I search 11 oxygen vacancies for a defect formation energy of 0.9 eV, within 0.2 eV, calculating each candidate in turn with PBE in Quantum ESPRESSO 7.5.

The maximum shift of a host atom of each candidate is known from earlier calculations and is listed below.

| candidate | crystal structure | defect | max. shift of a host atom (Å) |
|---|---|---|---|
| Mg3ZnO4 | Pm-3m | O vacancy (next to 6 Mg), cell of 31 atoms | 0.02 |
| Ti2O3 | R-3c | O vacancy, cell of 39 atoms | 0.08 |
| HfSiO4 | I-4m2 | O vacancy, +1% biaxial strain in the (001) plane, cell of 23 atoms | 0.32 |
| Cd2SeSO8 | Pm | O vacancy (site 2 of 6), cell of 23 atoms | 0.45 |
| V2Mn2O7 | C2/m | O vacancy (3-fold site), cell of 32 atoms | 0.45 |
| Ba3ZrSnO7 | I4mm | O vacancy (next to 1 Sn and 1 Zr), cell of 23 atoms | 0.18 |
| ZrHfO4 | Cmmm | O vacancy (next to 2 Hf and 1 Zr), cell of 23 atoms | 0.07 |
| Al2GaInO6 | P-3m1 | O vacancy (next to 3 Al), cell of 29 atoms | 0.06 |
| ZrNbO4 | P-4m2 | O vacancy (next to 2 Nb), cell of 23 atoms | 0.45 |
| HfO2 | P4_2/nmc | O vacancy, +1% biaxial strain in the (001) plane, cell of 23 atoms | 0.08 |
| HfVO4 | Cmmm | O vacancy (next to 2 Hf and 1 V), cell of 23 atoms | 0.29 |

In earlier results for oxygen vacancies, the defect formation energy mostly went down when the maximum shift of a host atom went up. This guides the search.

1. The search begins with the O vacancy in Mg3ZnO4. Its defect formation energy is 6.6 eV.
2. That is too high, so I take a crystal with a larger maximum shift of a host atom next: the O vacancy in Cd2SeSO8, whose maximum shift of a host atom is 0.45 Å. It gives 0.9 eV.

That matches the target of 0.9 eV within the tolerance, and I stop after two runs.